**Finding the isotropic strain at which CdTe (rock salt) reaches a target shortest interatomic distance**

The aim here is to find the isotropic strain at which the shortest interatomic distance of CdTe (rock salt) equals 2.994 Å to within 0.006 Å. The calculations use PBE+D3(BJ) as implemented in the unnamed code. Calculations are available only at -0.97, 0, +0.82, +2.67, +3.04, +4.18 and +4.98 %.

At +3.04 %, the starting point, the value is 3.103 Å. So far the value is too high. It is known that stretching the lattice lengthens the bonds. The next run accordingly used +0.82 % and obtained 3.037 Å. A straight line through the last two runs reaches the target at about -0.63 %. The nearest available setting is -0.97 %, which gives 2.983 Å. The target lies between the results at -0.97 % and +0.82 %, so the next run is made at 0 %, which lies between them. It gives 3.012 Å. The search ends without a suitable setting. The target 2.994 Å lies between the results for the neighbouring settings -0.97 % and 0 %, but neither falls within the tolerance. The closest is -0.97 %, with 2.983 Å, and a straight line between the two results reaches the target at about -0.60 %.